For PdPbO2 (Imma), the strain along [001] under uniaxial stress is sought at which the volume per atom amounts to 15.849 Å³, with a tolerance of 0.006 Å³. Calculations with PET-OMat-S in UPET serve to find it. The settings open to calculation are restricted to -0.75, 0, +0.75 and +1.5 %.

The search is begun at 0 %, where 15.771 Å³ is obtained. The value obtained so far is too low. Since stretching a crystal usually gives it more volume, the next run is made at +0.75 %, which gives 15.814 Å³. If the last two runs are joined by a straight line, the target is reached at about +1.36 %. The nearest setting that can be used is +1.5 %, where the value is 15.852 Å³. This value lies within the tolerance of the target, so the search is concluded after three runs.